One candidate at a time, LAK calculations in VASP 6.6.1 give the effective electron mass of 12 crystals that contain lead, until one reaches 1.543 mₑ within 0.050 mₑ. Before these calculations, the crystal structures had been relaxed with PBE.

Known from earlier work, the minimum direct gap of each candidate is shown below.

| candidate | minimum direct gap (eV) |
|---|---|
| TaPb2SbS6 (C2/m) | 0.717 |
| HgPbTeSe (R3m) | 0.503 |
| BaZr2PbO6 (P4/mmm) | 3.960 |
| Ti2SnPb3O9 (Pm) | 2.659 |
| Sr2TiPbO6 (I4/m) | 2.093 |
| MgPb3Se4 (R-3m) | 1.241 |
| YPb2BiO6 (Fm-3m) | 2.476 |
| Zr2TiPb3O9 (Amm2) | 3.478 |
| Si3Pb2C5 (C2) | 2.516 |
| Sn3PbO8 (Cmmm) | 0.725 |
| Sr2HfPbO6 (C2/m) | 2.598 |
| Si3Pb2C5 (P3m1) | 0.553 |

For crystals that contain lead, previous calculations show a trend: the minimum direct gap and the effective electron mass mostly rise together. A larger minimum direct gap therefore suggests a larger effective electron mass. The first candidate is HgPbTeSe, with an effective electron mass of 0.074 mₑ. The last value is too low. A larger minimum direct gap points to Ti2SnPb3O9, at 2.659 eV, which gives 1.544 mₑ. With a value this close to the target of 1.543 mₑ, this crystal is the answer, found after two runs.